We have 14 films with (11-20) faces that contain tin and want one with a surface energy of 0.9 J/m², give or take 0.1 J/m². The surface energy is obtained from PBEsol calculations in VASP, for one candidate after another. The following table collects the mean nearest-neighbour distance of the candidates, as found in earlier calculations.

\begin{tabular}{lrrr}
\hline
candidate & crystal structure & film & mean nearest-neighbour distance (Å) \\
\hline
CuAuSnBi(11-20) & P3m1 & 8.7 Å & 2.6576 \\
Ge4SnTe4S(11-20) & R3m & 4.2 Å & 2.6670 \\
SnPb4Te4Se(11-20) & R3m & 4.5 Å & 2.9362 \\
GeSnTeSe(11-20) & R3m & 4.2 Å & 2.6596 \\
InAu2SnBi2(11-20) & R3m & 7.1 Å & 2.8443 \\
Zr2SnC(11-20) & P6\_3/mmc & 6.7 Å & 2.3815 \\
SiSn(11-20) & NiAs type & 7.6 Å & 2.7393 \\
CdSnBiSb(11-20) & R3m & 4.7 Å & 2.7741 \\
HfSn(11-20) & R-3m & 6.4 Å & 2.9340 \\
Sn3Te2Se(11-20) & P-3m1 & 4.4 Å & 2.8350 \\
SiSnC(11-20) & P3m1 & 7.3 Å & 2.0656 \\
CoCuSn2(11-20) & P-3m1 & 7.9 Å & 2.5192 \\
MgSnAs2(11-20) & R3m & 8.6 Å & 2.5554 \\
PtSn(11-20) & NiAs type & 8.2 Å & 2.6726 \\
\hline
\end{tabular}

For films with (11-20) faces that contain tin, previous results suggest that the surface energy is mostly lower where the mean nearest-neighbour distance is larger. The choice is guided by this.

The first candidate is PtSn(11-20), with a surface energy of 1.2 J/m².

The result lies above the target. We therefore move to CdSnBiSb(11-20), with a larger mean nearest-neighbour distance of 2.7741 Å, and obtain 0.3 J/m².

From a straight line through the last two results, the target should lie at a mean nearest-neighbour distance of about 2.7064 Å. Among the remaining crystals, SiSn(11-20) is closest with 2.7393 Å. Its result is 0.7 J/m².

The search ends without a match. On the results so far and the rule guiding the search, the crystal sought should have a mean nearest-neighbour distance between 2.6726 Å and 2.7393 Å, yet none of the untried candidates falls in that range. The closest result was that of SiSn(11-20), at 0.7 J/m².